### Crystals that contain antimony: screening by minimum direct gap

Which of these 10 crystals that contain antimony reaches a minimum direct gap of 4.168 eV within 0.100 eV? Running them in turn with HSE06@PBE in GPAW. Before these runs, all structures were relaxed with PBEsol.

Mean atomic mass is already known for every candidate. Listed below.

| candidate | structure | mean atomic mass (u) |
|---|---|---|
| BiSbTe2Se | Cm | 133 |
| AlGa2Sb3 | Cm | 89 |
| CaSbCN | R3m | 47 |
| Al3GaSb4 | P3m1 | 80 |
| Sr4Sb2O | I4/mmm | 87 |
| SbO2 | C2/c | 51 |
| Al3SbP2 | I-4m2 | 44 |
| Li2NbSbO6 | P4/m | 32 |
| Al2GaSb2P | Cm | 66 |
| InAlSb2 | P-4m2 | 96 |

Earlier results on crystals that contain antimony: as the mean atomic mass rises, the minimum direct gap mostly falls. A higher mean atomic mass usually means a smaller minimum direct gap. This guides which candidate to try. Run 1 is Sr4Sb2O. Its minimum direct gap comes out at 1.746 eV. Under target, so lower mean atomic mass next. Candidate Li2NbSbO6, mean atomic mass 32 u. Result: 4.177 eV. That matches the target of 4.168 eV. This is the crystal we looked for.